Among 11 sheets that contain platinum, we look for one with an effective hole mass of 1.8 mₑ, within 0.1 mₑ. We calculate candidates one by one with PBE+D3(BJ) in VASP.

The table lists the minimum direct gap of every candidate, taken from earlier calculations.

```
candidate	form	minimum direct gap (eV)
Pt2Sn2SeS7	single layer	1.8
TiPt2Se4S2	single layer	0.7
HfPt3Se5S3	single layer	0.8
HfPtSe3S	4 layers	0.9
PtO2	4 layers	1.9
PtS2	5 layers	0.9
HfPtSe2S2	single layer	0.9
PtSnSe2S2	3 layers	0.8
PtSnSe3S	single layer	1.2
Pt3SnS8	2 layers	1.3
PtSnSeS3	single layer	1.6
```

Earlier results for sheets that contain platinum show that those with a larger minimum direct gap mostly have a larger effective hole mass. We use this to guide the choice.

For Pt3SnS8, our first candidate, the effective hole mass is 0.8 mₑ. Too low. A larger minimum direct gap should help, so we try PtO2 (1.9 eV) and get 1.8 mₑ. This is the crystal we are looking for, so the search stops here.